Of 11 crystals that contain zirconium, one with a maximum zone-centre phonon frequency without LO shift of 215.85 cm⁻¹, within 20.00 cm⁻¹, is sought. Each candidate is calculated in turn with r2SCAN in VASP 6.6.1. Earlier calculations give the following values of mean nearest-neighbour distance for the candidates.

```
candidate            mean nearest-neighbour distance (Å)
ZrGa3 (Cu3Au type)                                2.8933
SrZrN2 (R-3m)                                     2.3703
Zr3Ag (Cu3Au type)                                3.1103
ZrPtSi (Pnma)                                     2.5793
ZrMoSi (Pnma)                                     2.6001
ZrSO (half-Heusler)                               2.4931
ZrInFeCo (F-43m)                                  2.6922
ZrHfO4 (P-4m2)                                    2.0648
ZrSb (rock salt)                                  2.9231
ZrHfB2 (P4/mmm)                                   2.4329
ZrS2 (Fd-3m)                                      2.5712
```

Earlier results for crystals that contain zirconium show that those with a larger mean nearest-neighbour distance mostly have a lower maximum zone-centre phonon frequency without LO shift. This guides the choice among the candidates. Starting with ZrSb, the maximum zone-centre phonon frequency without LO shift comes out as 193.67 cm⁻¹. Below the target, so the choice moves to a smaller mean nearest-neighbour distance. ZrGa3 (2.8933 Å) gives 224.74 cm⁻¹. The target is 215.85 cm⁻¹, and this crystal meets it. Total: two runs.